Finding the thickness of a film with (110) faces that gives InAs (zinc blende) the wanted band gap

So here's the problem: for InAs (zinc blende), what thickness of a film with (110) faces gives a band gap of 1.23 eV, to within 0.06 eV? We'll work it out with HSE06 calculations in VASP 6.6.1. The structures weren't relaxed again. They had been relaxed with PBEsol before. Runs exist for 4.3, 8.6, 12.9 and 17.2 Å. Those are the only settings we can pick from.

Our first setting is 8.6 Å, and it gives 1.53 eV.

We're above the target, and from one run we can't see which way to go. The next run, at 12.9 Å, gives 1.24 eV.

That meets the target of 1.23 eV within the tolerance. The search took two runs in total.